The question was at which number of layers the band gap of MgCl2 (CdI2 type) would reach 5.63 eV, within 0.02 eV, and we answered it with rev-vdW-DF2 calculations in VASP. Only the settings 1, 2, 3 and 4 layers are admissible for the calculations.

To begin with we ran at 1 layer, and the result was 5.96 eV.

That first run, at the outermost setting, gave a value that was too high. Nothing lay past it, so we went the other way to 2 layers, and the result was 5.77 eV.

That step went the right way but not far enough, so we went further, to 3 layers. It gave 5.62 eV.

This was close enough to 5.63 eV, so no further runs were needed.